## Setting the mean nearest-neighbour distance of Ir (fcc): a search over pressure

Ir (fcc): the pressure is sought at which the mean nearest-neighbour distance equals 2.676 Å within 0.002 Å. Runs use r2SCAN in GPAW 26.7.0. The available settings are limited to 0, 5, 10 and 20 GPa.

Starting at 0 GPa, the calculation gives 2.720 Å. Pressure usually brings the atoms closer together. With the value too high, the next run uses 10 GPa and gives 2.697 Å. From a straight line through the two latest results, the target is expected near 19.1 GPa. At 20 GPa, the nearest setting available, the result is 2.676 Å. The result lies within tolerance. Total: three runs.

Runs, in order of execution:

\begin{tabular}{lr}
\hline
pressure (GPa) & mean nearest-neighbour distance (Å) \\
\hline
0 & 2.720 \\
10 & 2.697 \\
20 & 2.676 \\
\hline
\end{tabular}